# Screening crystals of three elements for a target density

Among 10 crystals of three elements, we look for a density of 4.5 g/cm³, to within 0.2 g/cm³, running PBE+TS in VASP for one candidate after another. For guidance, the known mean atomic mass of each candidate appears in the following table.

```
candidate                  mean atomic mass (u)
YNi2P2 (I4/mmm)                              54
BPO4 (I-4)                                   18
BiClO (P4/nmm)                               87
CaMn2P2 (P-3m1)                              42
SrAuSi3 (I4mm)                               74
BaTiO3 (P4mm)                                47
RbCdF3 (cubic perovskite)                    51
NaCN (Imm2)                                  16
Sr3SnO (Pm-3m)                               80
Ti3AlC (Pm-3m)                               37
```

Guiding the choice is a trend from earlier results for crystals of three elements: those with a higher mean atomic mass mostly have a higher density. For NaCN, the first candidate, the density is 2.0 g/cm³. Too low. Turning to a higher mean atomic mass, the next candidate is RbCdF3 (51 u), which gives 5.0 g/cm³. From the last two results, a straight line points to a mean atomic mass near 45 u. Running BaTiO3, at 47 u, gives 6.2 g/cm³. The result for BaTiO3 moved away from the target, against the rule of thumb, so mean atomic mass is not all that counts. The search goes on. With the value too high, BPO4 is tried next for its lower mean atomic mass of 18 u. Result: 2.8 g/cm³. Linear estimate: a mean atomic mass near 32 u. The closest remaining candidate is Ti3AlC at 37 u, which yields 4.5 g/cm³. The search ends here, after five runs: this crystal meets the target, 4.5 g/cm³.